## Finding the biaxial strain in the (010) plane that gives GaInN2 (Cm) a chosen volume per atom

This search looks for the biaxial strain in the (010) plane at which the volume per atom of GaInN2 (Cm) equals 13.262 Å³, to within 0.030 Å³. All runs are done with PBEsol in Quantum ESPRESSO 7.5. The search is limited to the settings -1.2, 0, +1.2 and +2.4 %, since runs are possible there and nowhere else.

The search starts at +2.4 %. The result is 13.689 Å³.

The current result is too high, and stretching a crystal usually gives it more volume. The search therefore continues with 0 %, which gives 13.268 Å³.

This is within the tolerance. The search is complete.